To find the biaxial strain in the (001) plane at which ZrTiPb2O6 (I4/m) has a density of 8.455 g/cm³ (within 0.020 g/cm³), I ran a series of PBEsol calculations with VASP. We can run the calculation at -1.5, 0, +1.5 and +3 % and at no other setting.

The first run, at +1.5 %, gives 8.154 g/cm³. The value so far is too low, and since stretching a crystal usually lowers its density, the next setting to try is 0 %, which gives 8.309 g/cm³.

From a straight line through the last two runs, the target should be met at around -1.4 %. The closest setting is -1.5 %, and it gives 8.460 g/cm³. That meets the target within the tolerance, so we can stop here.

Here is the full list of runs, in the same order as I went through them above.

| strain (%) | density (g/cm³) |
|---|---|
| 1.5 | 8.154 |
| 0 | 8.309 |
| -1.5 | 8.460 |